A search among crystals that contain aluminium for a given mean nearest-neighbour distance

The search covers 8 crystals that contain aluminium, with a target mean nearest-neighbour distance of 2.1602 Å and a tolerance of 0.0200 Å. The mean nearest-neighbour distance of one candidate at a time is calculated with PBEsol in Quantum ESPRESSO 7.5. The table below gives the known mean atomic mass of each candidate.

```
candidate  structure  mean atomic mass (u)
TiAlCoAg        P4mm                  60.4
Al4AsP3         P3m1                  34.5
Al3Co2         P-3m1                  39.8
AlB2SbP2       I-4m2                  38.7
YSc2AlN4          C2                  32.7
AlAg          P4/nmm                  67.4
AlCd2Pd           Pm                  89.6
AlGaIn2N4      P-42m                  47.8
```

Earlier results for crystals that contain aluminium show that a higher mean atomic mass mostly comes with a larger mean nearest-neighbour distance. This trend guides the choice of candidates.

For AlAg, the first candidate, the mean nearest-neighbour distance comes out as 2.7847 Å. The value lies above the target, so YSc2AlN4, whose mean atomic mass is lower at 32.7 u, is calculated next. It gives 2.1511 Å. The result agrees with the target of 2.1602 Å within the tolerance. The search ends with this crystal.